## Reaching a set change in volume per atom in ZrGeO4 (I-4m2) by varying the pressure

I looked for the pressure at which the change in volume per atom of ZrGeO4 (I-4m2) hits -3.101 % (tolerance 0.100 %), using PBEsol in VASP 6.6.1. Runs are only available at 2, 4, 6 and 8 GPa.

At 8 GPa the result is -3.991 %. Since the starting run used an extreme setting and fell short, everything left lies on one side of it. 4 GPa is next and gives -2.100 %.

A straight line through the last two runs reaches the target at about 6.1 GPa. The nearest available setting is 6 GPa, which gives -3.069 %. Close enough to -3.101 %, so that ends the search after three runs.